Crystals of two elements screened for a given band gap

Among 12 crystals of two elements, we looked for a crystal with a band gap of 3.332 eV, within 0.100 eV. Each candidate was calculated separately with PBEsol in ABINIT. Before these calculations, the structures were relaxed with PBE.

The following table lists the mean atomic mass, already known for each candidate.

| candidate | structure | mean atomic mass (u) |
|---|---|---|
| LuMg | CsCl type | 100 |
| Sr3Ca5 | I4/mmm | 58 |
| FeNi | P4/mmm | 57 |
| MgO | P6_3mc | 20 |
| SiGe | Cm | 50 |
| GeO2 | P3_221 | 35 |
| Ti3Nb | Amm2 | 59 |
| TiGe | zinc blende | 60 |
| SnSe2 | Pa-3 | 92 |
| SiGe | zinc blende | 50 |
| Si5Ge3 | P-43m | 45 |
| GaP | zinc blende | 50 |

Earlier results for crystals of two elements showed that those with a higher mean atomic mass mostly had a smaller band gap, and this guided the choice of candidates.

1. The first candidate was LuMg, whose band gap came out at 0.000 eV.
2. That was too low, so a crystal with a lower mean atomic mass came next: Si5Ge3, whose mean atomic mass was 45 u. It gave 0.436 eV.
3. Since the value was too low, the next candidate had a lower mean atomic mass. This was MgO, with a mean atomic mass of 20 u, and it gave 3.368 eV.

With this result close enough to 3.332 eV, the search among the crystals was complete.